Target: a band gap of 2.02 eV for SiGeN2 (R3m), within 0.01 eV. I vary the biaxial strain in the (0001) plane and calculate with r2SCAN+D3(BJ), using VASP 6.6.1. I relaxed all crystal structures with PBE+D3(BJ) before these calculations. Runs are possible at -2, -1, 0, +1 and +2 % only.

At 0 % the result is 1.97 eV. The value is too low, and one run gives no direction. Second run at -2 %: 1.87 eV. From a straight line through the last two runs: about +1.0 %. Next run at +1 %, the closest I can use. Result: 2.00 eV. Still short of the target. I move further, to +2 %: 2.03 eV. That meets the target of 2.02 eV, and I end the search.